Degree of spin polarisation near the Fermi level among crystals of four elements

Question: which of 14 crystals of four elements has a degree of spin polarisation near the Fermi level of 20.8 %, within 3.0 %? The degree of spin polarisation near the Fermi level is calculated with PBEsol in the unnamed plane-wave code, one candidate at a time.

The mean atomic mass is known for all of them. It is listed below.

```
candidate    structure  mean atomic mass (u)
Y2TiCoO6         Fm-3m                  38.1
Mn4Co4CO        P4/mmm                  48.3
Lu2TiCoO6        Fm-3m                  55.3
Gd2MnCoPb2       P-4m2                 140.5
Ca2TiCrO6       P4/mmm                  27.6
V2Pd3PtGe2          Pm                  95.2
Sr2Mn2ZnAs3       I4mm                  71.9
InAgPdRe         F-43m                 128.8
Sr2Mn2ZnBi3       I4mm                 122.2
EuZn2AlPt         Imm2                 101.0
Ba2FeHgS4       P4/mmm                  82.4
Co4Ni4CN        P4/mmm                  49.7
Ti2MnSe2S2        C2/m                  53.2
Ru2SnPbO6       P4/mmm                  62.4
```

Among crystals of four elements, earlier results link the two properties. When the mean atomic mass is higher, the degree of spin polarisation near the Fermi level is mostly lower. The choice follows this.

The search begins with Lu2TiCoO6, whose degree of spin polarisation near the Fermi level is 84.3 %.

Since the result is too high, the next candidate has a higher mean atomic mass. This is InAgPdRe, with 128.8 u. Its result: 1.1 %.

Linear estimate from the last two results: a mean atomic mass of about 111.4 u. The nearest remaining candidate is EuZn2AlPt (101.0 u). Result: 33.1 %.

Draw a straight line through the last two results. The target falls at a mean atomic mass of roughly 111.7 u. Next: Sr2Mn2ZnBi3, with 122.2 u. It gives 20.1 %.

That is close enough to 20.8 %. This crystal is the answer.